This search looks among 8 films with (0001) faces for one whose ionisation energy equals 6.4 eV, within 0.1 eV. Candidates are calculated one after the other with PBEsol in GPAW.

The table below lists the band gap of each candidate, taken from earlier calculations.

```
candidate	crystal structure	film	band gap (eV)
Si4H(0001)	–	13 Å, H-capped, H at the surface	0.6
GeO2(0001)	P3_121	13.3 Å	3.3
SiGe(0001)	P6_3/mmc	12.8 Å, H-capped	0.9
Rh2O3(0001)	R-3c	9.2 Å	0.4
Lu2S3(0001)	R-3c	12.0 Å	2.1
SiSn(0001)	P6_3/mmc	6.9 Å, H-capped	0.7
In2O3(0001)	R-3c	12.1 Å	1.3
Na3P(0001)	P6_3/mmc	13.2 Å	0.5
```

The choice of candidates is guided by earlier results for films with (0001) faces: there, a larger band gap mostly comes with a higher ionisation energy.

The first crystal to be calculated is Lu2S3(0001), and the result is 7.1 eV. The last result exceeds the target, so In2O3(0001) is calculated next, with a smaller band gap of 1.3 eV. It gives 6.4 eV. With this result inside the tolerance, the crystal is identified, and the workflow stops after two runs.